The task: among 10 crystals that contain rhodium, find a crystal with a transverse speed of sound of 1.7 km/s, within 0.1 km/s. MACE with MACE-MPA-0 calculates one candidate after another. For every candidate, we already know the mean atomic mass, listed here:

| candidate | structure | mean atomic mass (u) |
|---|---|---|
| NbAl5Rh4 | P4/mmm | 64 |
| TaAl2Rh | P4/mmm | 84 |
| CrFeRh2 | Pmmm | 78 |
| NiPtRh6 | P-6m2 | 109 |
| Rh2Bi | antifluorite | 138 |
| Co2Rh | CdI2 type | 74 |
| Co2RhW | P4/mmm | 101 |
| Co3NiRh | Imm2 | 68 |
| Co2RhMo | P4/mmm | 79 |
| CuRh2Te4 | spinel | 111 |

Earlier results for crystals that contain rhodium guide the search. In these crystals, the transverse speed of sound is mostly lower when the mean atomic mass is higher.

For Co2RhW, the first candidate, the calculated transverse speed of sound is 3.5 km/s. Too high, so we pick a crystal with a higher mean atomic mass, namely Rh2Bi at 138 u. It yields 1.3 km/s. Too low, so we pick a crystal with a lower mean atomic mass, namely CuRh2Te4 at 111 u. It yields 1.7 km/s. That matches the target of 1.7 km/s, and the search stops after three runs.